**Locating the biaxial strain in the (100) plane at which Ni2Pt2Si3Ge (Pm) attains a given in-plane stress**

Calculations with PBEsol in CP2K are used to locate the biaxial strain in the (100) plane at which the in-plane stress of Ni2Pt2Si3Ge (Pm) reaches 3.53 GPa to within 0.40 GPa. Runs are limited to -1.6, -0.8, +0.8 and +1.6 %, and no intermediate settings are available.

The first run, at -0.8 %, gives -2.23 GPa. Physically, more stretching needs more tensile stress. As the value so far is too low, the next run was made with +0.8 %, which yields 1.84 GPa.

From the last two runs, a linear estimate puts the target at roughly +1.46 %. The run at +1.6 %, the nearest available setting, gives 3.31 GPa. This agrees with the target of 3.53 GPa within the tolerance, and the search ends after three runs.

The following table collects all of these runs in the sequence in which they were performed.

```
strain (%)  in-plane stress (GPa)
-0.8                        -2.23
0.8                          1.84
1.6                          3.31
```